At which biaxial strain in the (001) plane does the density of ZrHf2Ti2N5 (I4/mmm) reach 9.008 g/cm³, within 0.020 g/cm³? To answer this, we ran PET-OMat-S calculations in UPET. We only have calculations at -1.5, -0.75, 0, +0.75 and +1.5 %, so those are the settings to choose from.

We start at 0 %, which gives 9.203 g/cm³.

So far the result is too high. We know that stretching a crystal usually lowers its density, so the search moves to +0.75 %. That run gives 9.104 g/cm³.

Drawing a straight line through the last two results puts the target near +1.48 %. The nearest setting we can use is +1.5 %, with a result of 9.005 g/cm³.

This lands within the tolerance around the target of 9.008 g/cm³, so no further runs are needed.